## Locating the biaxial strain in the (001) plane at which Cs2AgSbBr6 (Fm-3m) attains a target density

Calculations with r2SCAN (VASP) are used to find the biaxial strain in the (001) plane that brings the density of Cs2AgSbBr6 (Fm-3m) to 4.570 g/cm³, within 0.008 g/cm³. Calculations are available only at the following settings: -3, -2, -1 and 0 %.

An initial run at −2 % gives 4.680 g/cm³. The result so far is too high. Given that stretching a crystal usually lowers its density, −1 % is chosen next and yields 4.625 g/cm³. From a straight line through the last two runs, the target lies at about 0.0 %. The run at 0 %, the closest available setting, gives 4.570 g/cm³. This agrees with the target within the tolerance. The search ends after three runs.